The question is which strain along [100] under uniaxial stress brings the effective hole mass of La2ScAlO6 (I4/m) to 1.036 mₑ, with a tolerance of 0.004 mₑ. It is answered with PBEsol calculations in VASP. No runs can be made at settings other than -1, 0, +1 and +2 %.

Starting at 0 %, the result is 0.959 mₑ. A second run at −1 % is needed to establish the direction, since the first value is too low. It gives 0.946 mₑ. Since the last step moved the value away from the target, the next setting is +1 %, on the opposite side. The result is 0.962 mₑ. Since the last step fell short of the target, the next setting is +2 %. The result is 1.035 mₑ. This run is within the tolerance. No further settings are tried.